## Screening crystals of three elements by minimum direct gap

The task: among 11 crystals of three elements, find one with a minimum direct gap of 3.6 eV, within 0.2 eV. Each candidate is calculated in turn with AM05 in ABINIT. Structure relaxation was done separately, with PBE.

Each candidate comes with a known mean atomic mass:

```
candidate         structure  mean atomic mass (u)
AlPO4                   I-4                    20
GaInP2                 P3m1                    62
YAlO3              P6_3/mmc                    33
Ga3AlN4                  Cm                    37
GaIn2P3                P3m1                    65
TiSiC2                 P3m1                    25
Pb6Se5S                C2/m                   139
YHO2                 Pmn2_1                    30
Na3ScI6               Fm-3m                    88
KNbO3                  Amm2                    36
BaTiO3     cubic perovskite                    47
```

Among crystals of three elements, a higher mean atomic mass mostly goes with a smaller minimum direct gap. Earlier results show this. We use it to pick the next candidate.

For Ga3AlN4, the first candidate, the calculation gives 2.2 eV. Too low. We move to a lower mean atomic mass and pick AlPO4 (20 u). The result is 5.8 eV. A straight line through the last two results puts the target at a mean atomic mass of about 30 u. Of those left, YHO2 comes nearest, at 30 u. It gives 5.0 eV. The value is above the target. Next is KNbO3, with a higher mean atomic mass of 36 u. It gives 3.0 eV. That is too low. So a crystal with a lower mean atomic mass comes next: YAlO3, whose mean atomic mass is 33 u. It gives 3.9 eV. The search ends here without a match. From the results so far and the rule behind the search, the wanted crystal should have a mean atomic mass between 33 u and 36 u. None of the untried candidates falls in that range. The closest result came from YAlO3, at 3.9 eV.